**Finding the strain along [001] under uniaxial stress that gives Sr2ZrSnO6 (I4/m) the band gap I want**

To find the strain along [001] under uniaxial stress at which Sr2ZrSnO6 (I4/m) has a band gap of 4.072 eV (within 0.009 eV), I ran a series of PBEsol calculations with VASP 6.6.1. We can run the calculation at -1.6, -0.8, 0, +0.8 and +1.6 % and at no other setting.

A first calculation at 0 % comes out at 4.089 eV. That is higher than wanted. To find out in which direction to move, a second run was done at -1.6 %, with the result 4.182 eV. Reversing direction after a step the wrong way, the run at +0.8 % gives 4.046 eV. The search ends without a match. Between 0 % and +0.8 %, two adjacent settings, the result passes through 4.072 eV, but neither falls within the tolerance. The nearer of the two is 0 %, giving 4.089 eV, and a linear estimate places the target near +0.32 %.